Goal: find the share of Ga replaced by Pb at which Ga3SbAs2 (P3m1) has a lattice parameter c of 10.94 Å (±0.04 Å). All runs used SevenNet-0 in SevenNet. Runs are only available at 0, 3.7, 8.33 and 16.67 %.

First run at 0 %, result 10.26 Å. The value from the first run, at the edge of the available settings, is too low. That leaves one direction only, and 3.7 % gives 10.32 Å.

Correct direction, too small a step. Next run at 16.67 %: 10.96 Å. That is close enough, so the search stops after three runs.

For reference, here are all the runs in the order they were made.

```
share replaced (%)	c (Å)
0	10.26
3.7	10.32
16.67	10.96
```